The target is a volume per atom of 22.26 Å³ for Zn2SeS (P3m1), with a tolerance of 0.02 Å³. The setting to be varied is the strain along [11-20] under uniaxial stress. All runs use MACE-MPA-0 in MACE 0.3.16. The choice of setting is limited. A run can be made at 0, +1.5, +3 and +4.5 % only.

At 0 %, the starting point, the value is 22.01 Å³. So far the result is too low. It is known that stretching a crystal usually gives it more volume. The search therefore moves to +1.5 %. The value there is 22.14 Å³. A linear estimate from the last two results points to about +2.9 %. We take the closest setting, +3 %, and obtain 22.27 Å³. This is within the tolerance. No further run is needed.